## Selecting from crystals of space group R3m by density

The task: find one of 8 crystals of space group R3m whose density is 4.64 g/cm³, within 0.05 g/cm³. We calculate candidates one by one with MACE-MPA-0 in MACE 0.3.16.

The mean atomic mass of every candidate is already known. The table lists it.

| candidate | mean atomic mass (u) |
|---|---|
| TaNbCN | 74.97 |
| Si3Ge2Sn3 | 73.21 |
| Si3Sn | 50.74 |
| InBP2 | 46.89 |
| ZnSiN2 | 30.37 |
| ZrGeC2 | 46.97 |
| ZnPbSeS | 95.90 |
| AlGa7P6N2 | 45.56 |

For crystals of space group R3m, earlier results link the two properties: when the mean atomic mass is higher, the density is mostly higher. We choose candidates with this in mind.

Si3Sn goes first. It gives 3.52 g/cm³. The value falls short. We choose Si3Ge2Sn3, whose mean atomic mass of 73.21 u is higher. The calculation yields 4.62 g/cm³. This is the crystal we are looking for, so the search ends.